### Targeting a given effective electron mass within crystals of three elements

Among 14 crystals of three elements, we seek one whose effective electron mass is 0.146 mₑ within 0.010 mₑ, calculating candidates one by one with WC in Quantum ESPRESSO. Before these calculations, the geometries were relaxed with PBEsol.

The following table collects the minimum direct gap of each candidate from earlier calculations.

| candidate | structure | minimum direct gap (eV) |
|---|---|---|
| BaHfS3 | P4mm | 0.92 |
| Al3GaSb4 | I-42m | 0.93 |
| LiInO2 | I4_1/amd | 2.50 |
| AlInAs2 | R3m | 0.44 |
| YInO3 | P3m1 | 1.97 |
| ScInO3 | R3m | 2.20 |
| YAlO3 | R32 | 4.25 |
| Sc5Al2N7 | C2/m | 1.23 |
| BaPbCl6 | R-3m | 0.36 |
| CsInS2 | R-3m | 1.95 |
| Si4SnC5 | R3m | 2.40 |
| Al5Sb3As2 | I-4m2 | 0.70 |
| BaClF | P4/nmm | 5.22 |
| MgCdTe2 | P3m1 | 1.27 |

Earlier results show a trend among crystals of three elements: the minimum direct gap and the effective electron mass mostly rise together, so a larger minimum direct gap points to a larger effective electron mass. The candidates are chosen accordingly. The search opens with Al5Sb3As2, at 0.122 mₑ. The next candidate, Al3GaSb4, has a larger minimum direct gap of 0.93 eV, chosen because the last result was too low. Its result is 0.141 mₑ. This crystal meets the target of 0.146 mₑ, so the search ends after two runs.